# A screen of crystals of space group P4/mmm for a chosen shear modulus

The task was to find a crystal with a shear modulus of 110.44 GPa, within 3.00 GPa, among 13 crystals of space group P4/mmm. Calculations used SevenNet-0 in SevenNet 0.13.0, one crystal after another. The table shows the formation energy of the candidates, as found in earlier calculations.

```
candidate    formation energy (eV/atom)
Ti2Ta2NbIr5                       -0.68
SrZrAl2O6                         -2.94
Ba3ZrSn2O9                        -2.58
Cs2IBr                            -1.75
Sr2ZrRuO6                         -2.48
Sc2AlInN4                         -1.11
YGaN2                             -0.82
Al2CuPtRu2                        -0.46
ScTaCo2                           -0.36
BaCaSn2O6                         -2.17
CoCuMo2                            0.08
Mn2ZnNi                           -0.05
Co6NiPt                           -0.01
```

For crystals of space group P4/mmm, earlier data linked formation energy and shear modulus. A higher formation energy mostly came with a lower shear modulus. That guided which candidate we tried.

A first calculation on YGaN2 gave a shear modulus of 97.75 GPa. Too low. The next candidate needed a lower formation energy. Sc2AlInN4 had -1.11 eV/atom and gave 112.75 GPa. Sc2AlInN4 gave 112.75 GPa. That met the target of 110.44 GPa, after two runs.